At which pressure does the volume per atom of Al2In2S3O3 (R3) reach 13.3 Å³, within 0.1 Å³? We answer this with PBE calculations in VASP 6.6.1. The calculations are limited to a fixed set of settings, namely 0, 5, 10 and 15 GPa.

The search begins at 0 GPa, with a result of 15.0 Å³. It is well established that pressure lowers the volume per atom. With the current value too high, the sensible next choice is 10 GPa, and it yields 13.7 Å³. A straight line through the last two runs reaches the target at about 13.1 GPa. The nearest available setting is 15 GPa, which gives 13.3 Å³. The result falls within the tolerance, which completes the search in three runs.